**Screening crystals with the cubic perovskite structure for a target band gap**

The study searches 9 crystals with the cubic perovskite structure for one with a band gap of 2.27 eV, within 0.09 eV. We compute the band gap for one candidate after another, using HSE06 in PySCF. We take the crystal structures as relaxed with PBE and do not relax them again. Each candidate comes with a known mean atomic mass, listed below.

```
candidate  mean atomic mass (u)
SnPbO3                    74.78
BaZrO3                    55.31
CsPbBr3                  115.96
SrZrO3                    45.37
SrHfO3                    62.82
SrTiO3                    36.70
BaTiO3                    46.64
PbTiO3                    60.61
RbCdCl3                   60.85
```

The choice follows a trend in earlier results for crystals with the cubic perovskite structure: a higher mean atomic mass usually comes with a smaller band gap.

For RbCdCl3, the first candidate, we obtain a band gap of 2.72 eV. The result exceeds the target. We therefore pick SnPbO3, whose mean atomic mass is higher at 74.78 u, and obtain 2.20 eV. This crystal meets 2.27 eV, and the search concludes.